Among 8 crystals that contain indium, the search is for a crystal with a band gap of 2.4 eV, allowing 0.1 eV. Each candidate's band gap is computed in turn with LAK in VASP. All structures entered the calculations already relaxed, the relaxation having been done with PBEsol.

The candidates are listed below together with their mean atomic mass, which is known beforehand.

```json
[
  {"candidate": "Y2InPdPb4 (P4/mmm)", "mean atomic mass (u)": 153.48},
  {"candidate": "GaInCu2Se4 (I-4)", "mean atomic mass (u)": 78.44},
  {"candidate": "ScInB2O6 (R-3)", "mean atomic mass (u)": 27.74},
  {"candidate": "Sc3AlGaInN6 (Cm)", "mean atomic mass (u)": 35.87},
  {"candidate": "MnInF3 (R3m)", "mean atomic mass (u)": 45.35},
  {"candidate": "In2PN (P3m1)", "mean atomic mass (u)": 68.66},
  {"candidate": "InTl2I3 (Cmmm)", "mean atomic mass (u)": 150.71},
  {"candidate": "Ga3In5Sb4P4 (Pm)", "mean atomic mass (u)": 87.14}
]
```

For crystals that contain indium, earlier work suggests a general tendency: where the mean atomic mass is higher, the band gap is mostly smaller. The search makes use of this. The first calculation, for Y2InPdPb4, yields 0.0 eV. The last result lies below the target, which points to a crystal with a lower mean atomic mass. GaInCu2Se4, at 78.44 u, produces 0.7 eV. The result falls short of the target, and the search turns to a lower mean atomic mass. The choice is Sc3AlGaInN6, at 35.87 u, which yields 3.0 eV. A linear estimate from the last two results gives a mean atomic mass of about 46.98 u. MnInF3 is nearest among those left. Its mean atomic mass is 45.35 u, and it gives 2.4 eV. With this value close to 2.4 eV, the search has found its crystal after four runs.